Out of 12 crystals of 6 elements, I looked for one with a band gap of 2.42 eV, within 0.20 eV. Each candidate was calculated in turn using PBEsol in Quantum ESPRESSO. The following table lists the known mean atomic mass of each candidate.

| candidate | structure | mean atomic mass (u) |
|---|---|---|
| Li4H8IBr2ClO4 | Pm | 21 |
| Al2GaInSbAsP2 | Cm | 62 |
| Ba2SrPbI2Cl2F4 | Pm | 81 |
| BaSnC2S2N2Cl2 | Pm | 44 |
| Li4H8I2BrClO4 | Pm | 23 |
| BaLi2MgAsPO8 | P3 | 29 |
| SrCaH4C2Cl2O6 | Cm | 20 |
| Zn4Cd2Hg2P4Br3Cl | Fmm2 | 80 |
| Zn2CdHgP2BrCl | Cm | 78 |
| BaPbC2S2N2Cl2 | Pm | 53 |
| Ba2C2S2IN2Cl | Pm | 55 |
| Ba2CoCu2SeSO2 | Cmmm | 67 |

In earlier results for crystals of 6 elements, the mean atomic mass and the band gap mostly move in opposite directions, with a higher mean atomic mass going with a smaller band gap, and this guided the choice.

The first candidate is Al2GaInSbAsP2, and its band gap comes out as 0.00 eV. The value is below the target, so the next candidate has a lower mean atomic mass. This is BaLi2MgAsPO8 (29 u), which gives 4.41 eV. The last two results give a linear estimate of about 44 u for the mean atomic mass. Among those left, BaSnC2S2N2Cl2 comes nearest at 44 u, and its result is 2.47 eV. This lies close enough to the target of 2.42 eV, so the search ended with this crystal after three runs.